The target here is a mean nearest-neighbour distance of 2.1085 Å for TiVC2 (R-3m), accepted within 0.0020 Å. Runs at different values of the biaxial strain in the (11-20) plane are calculated with r2SCAN in VASP 6.6.1 until one meets it. Calculations are possible at -2, -1, 0, +1 and +2 %. Settings in between these values are not covered.

The first run, at 0 %, gives 2.1046 Å. The current result is too low. Since stretching a crystal usually moves its atoms apart, the next setting is chosen on the side that corrects this, which is +1 %. It gives 2.1096 Å. This value matches 2.1085 Å within the tolerance, which ends the search. An interpolation between the runs puts the point of exactly 2.1085 Å at about +0.78 %.